Using PET-OMAD-S+D3(BJ) in UPET 0.3.1, we calculate the formation energy of 9 crystals that contain aluminium one by one until one reaches −0.23 eV/atom, within 0.04 eV/atom. Earlier calculations give the mean nearest-neighbour distance for every candidate, as listed below.

```
candidate      structure  mean nearest-neighbour distance (Å)
Al2Ga2AsP3          Amm2                                 2.35
AlGa2B3N6            P-6                                 1.55
Al4GaInN6             Cm                                 1.90
Al3Ga2In5As10         Pm                                 2.48
AlB3Sb4            P-43m                                 2.33
Al3InSb3As           R3m                                 2.56
Al3AsPN             P3m1                                 2.13
AlIn3As2P2            P1                                 2.45
Al5BN6               R32                                 1.73
```

For crystals that contain aluminium, previous results suggest a simple guide: where the mean nearest-neighbour distance is larger, the formation energy is mostly higher as well. The candidates are picked with this in mind.

The first candidate is Al2Ga2AsP3, with a formation energy of −0.40 eV/atom. Because this is too low, we try AlIn3As2P2, which has a larger mean nearest-neighbour distance (2.45 Å), and obtain −0.21 eV/atom. This crystal meets the target of −0.23 eV/atom, and the search stops after two runs.